Which of 13 crystals of three elements has a formation energy of -1.0914 eV/atom, within 0.1000 eV/atom? To answer this, I calculated the formation energy of one candidate after another with PBEsol in SIESTA 5.4.2.

The table below gives the mean nearest-neighbour distance of every candidate, taken from earlier calculations.

```
candidate,structure,mean nearest-neighbour distance (Å)
AuSbSe2,R3m,2.748
LuAlO3,Imma,1.948
Li2HCl,R-3m,2.302
In8CdNi,C222,2.691
K3NbO8,I-42m,1.833
SrCuGe3,I4mm,2.625
Mg4TeSe3,P-43m,2.627
Si5GePb2,Cm,2.472
ScGaO3,Cm,1.932
LiCuAu,Imma,2.626
NaH2N,I-4,1.400
VCoO4,Cmmm,1.865
CuAgSn8,C222,2.795
```

For crystals of three elements, earlier calculations show that the formation energy mostly rises with the mean nearest-neighbour distance: a larger mean nearest-neighbour distance usually comes with a higher formation energy. This guided my choice.

Starting with K3NbO8, I obtain -1.5886 eV/atom.

To raise the result, I turned to ScGaO3, which has a larger mean nearest-neighbour distance of 1.932 Å. Its result is -2.7281 eV/atom.

This does not follow the rule of thumb: ScGaO3 lies further from the target. The mean nearest-neighbour distance alone therefore does not decide the result, and I continued. To raise the result, I turned to SrCuGe3, which has a larger mean nearest-neighbour distance of 2.625 Å. Its result is -0.3979 eV/atom.

A straight line through the last two results puts the target at a mean nearest-neighbour distance of about 2.419 Å. Of the remaining candidates, Si5GePb2 comes nearest (2.472 Å), and it gives 0.2977 eV/atom.

The result of Si5GePb2 departs from the expected trend and moves away from the target, so more than the mean nearest-neighbour distance is involved. The search went on. Since the result exceeds the target, the next candidate has a smaller mean nearest-neighbour distance. I took LuAlO3 (1.948 Å) and obtained -3.3975 eV/atom.

A linear estimate from the last two points gives a mean nearest-neighbour distance of about 2.275 Å, so I chose Li2HCl, whose mean nearest-neighbour distance of 2.302 Å is the nearest among the remaining candidates. This gives -1.1577 eV/atom.

That is within the tolerance of the target, and I stopped the search at this crystal.